The task is to determine the share of P replaced by Sb that brings the band gap of AlBPN (P3m1) to 1.30 eV, allowing a deviation of 0.10 eV. Each run is an HSE06 calculation in VASP. All structures had been relaxed with r2SCAN before these calculations were made. Consider only 0, 33.3, 66.7 and 100 %, since runs at any other setting are not possible here.

The first run, at 66.7 %, gives 0.34 eV.

The result falls short of the target. With only one run the direction is unknown, so we calculate at 100 % as well and obtain 0.00 eV.

We reverse direction and calculate at 33.3 %, obtaining 1.33 eV.

This meets the target of 1.30 eV within the tolerance. The search ends after three runs.